The goal is to find the biaxial strain in the (0001) plane at which the density for LiBiO3 (R-3c) comes to 7.178 g/cm³, within 0.020 g/cm³. I ran MACE-MPA-0 calculations in MACE 0.3.16 at several settings. Only -2, -1, 0, +1 and +2 % are available as settings for the runs, so intermediate values can't be checked directly.

At 0 %, the first calculation comes out at 7.016 g/cm³. As the value is too low and stretching a crystal usually lowers its density, the search shifts to −2 %. That run gave 7.167 g/cm³. That's within the tolerance, so the search is done.